I searched for the share of Ge replaced by C that gives Si8Ge3Sn (Cm) a mean nearest-neighbour distance of 2.0533 Å, accepting a deviation of 0.0200 Å. All runs used PET-OMat-S with UPET 0.3.1. No settings other than 0, 33.3, 66.7 and 100 % can be used for the runs.

At 0 %, the calculation gives 2.3977 Å. With the first run at the end of the available range giving a value that is too high, all remaining settings lie on one side of it. Of these, 33.3 % is tried next and gives 2.2521 Å.

A straight line through the last two runs reaches the target at about 79 %. The nearest available setting is 66.7 %, which gave 2.1375 Å. Linearly, the target would be reached at about 91 %. The nearest setting available is 100 %, and it yields 2.0533 Å. This agrees with 2.0533 Å within the tolerance, so no further runs are needed.

The full set of runs, in the order in which they were carried out, is given below.

```
share replaced (%)  mean nearest-neighbour distance (Å)
0                                                2.3977
33.3                                             2.2521
66.7                                             2.1375
100                                              2.0533
```